For Mg2Zn3CdO6 (R3), the aim is a minimum direct gap of 1.39 eV within 0.01 eV, reached by varying the strain along [0001] under uniaxial stress. The runs use revPBE+D3(BJ) in CP2K 2026.2. The geometries used here come from an earlier relaxation with PBEsol. Calculations are available only at the settings -1.2, 0, +1.2 and +2.4 %.

The search begins at 0 %, where the result is 1.36 eV. As the value falls short of the target and the direction of change is not yet known, a further run at +2.4 % is made. It yields 1.30 eV. By a linear estimate through the last two points, the target lies at about -1.2 %. The next run therefore uses -1.2 % and gives 1.39 eV. This value lies within the tolerance of the target, so the search stops here.